**Crystals of three elements: locating a crystal with a prescribed maximum zone-centre phonon frequency without LO shift**

Among 12 crystals of three elements, the aim was to find one with a maximum zone-centre phonon frequency without LO shift of 516 cm⁻¹ within 30 cm⁻¹. The maximum zone-centre phonon frequency without LO shift was calculated for one candidate at a time with r2SCAN in the unnamed plane-wave code. Previously calculated values of the volume per atom for the candidates are summarised below.

| candidate | structure | volume per atom (Å³) |
|---|---|---|
| LiTaO3 | R3c | 10.5 |
| YPO4 | I4_1/amd | 12.0 |
| LiNbO3 | R3c | 10.6 |
| ScPO4 | I4_1/amd | 10.5 |
| InNi3N | Pm-3m | 11.3 |
| InCuSe2 | I-42d | 24.6 |
| LiAlO2 | P4_12_12 | 10.4 |
| SiPbO3 | cubic perovskite | 10.2 |
| KLuTe2 | R-3m | 34.4 |
| BaTiO3 | Amm2 | 13.0 |
| In3Sb2As | I-4m2 | 32.9 |
| AlAgSe2 | P6_3/mmc | 23.2 |

Among crystals of three elements, earlier results showed that the maximum zone-centre phonon frequency without LO shift was mostly lower where the volume per atom was larger, and candidates were chosen accordingly. A first calculation for LiAlO2 yielded a maximum zone-centre phonon frequency without LO shift of 847 cm⁻¹. The value was above the target. A crystal with a larger volume per atom, AlAgSe2 at 23.2 Å³, was calculated next and yielded 392 cm⁻¹. The next candidate, BaTiO3, was chosen for its smaller volume per atom of 13.0 Å³, because the previous value was too low. It gave 545 cm⁻¹. This crystal met the requirement, and the search ended after three runs.